We look for a maximum zone-centre phonon frequency without LO shift of 609.4 cm⁻¹, within 9.0 cm⁻¹, among 8 crystals of space group I4/mmm, calculating one candidate at a time with r2SCAN in the unnamed plane-wave code.

The table below lists the volume per atom of every candidate, taken from earlier calculations.

```json
[
  {"candidate": "TiH2", "volume per atom (Å³)": 7.10},
  {"candidate": "Ba2ZrO4", "volume per atom (Å³)": 16.94},
  {"candidate": "Al2Mo", "volume per atom (Å³)": 15.18},
  {"candidate": "YSc2N3", "volume per atom (Å³)": 12.58},
  {"candidate": "P2SeO2", "volume per atom (Å³)": 12.66},
  {"candidate": "As2SeO2", "volume per atom (Å³)": 14.27},
  {"candidate": "Sb2SeO2", "volume per atom (Å³)": 16.96},
  {"candidate": "LiHf2", "volume per atom (Å³)": 20.89}
]
```

For crystals of space group I4/mmm, earlier results suggest that the maximum zone-centre phonon frequency without LO shift is mostly lower when the volume per atom is larger. We let this guide the search. We start with Ba2ZrO4. Its maximum zone-centre phonon frequency without LO shift comes out as 532.9 cm⁻¹. That is too low, so the next crystal should have a smaller volume per atom: Al2Mo, with 15.18 Å³. It gives 316.0 cm⁻¹. Al2Mo does not follow the rule of thumb, since its result is further from the target. So volume per atom is only a rough guide, and the search continues. Since the value is too low, the next candidate has a smaller volume per atom: YSc2N3 with 12.58 Å³, giving 604.2 cm⁻¹. So this is the crystal we wanted, found after three runs.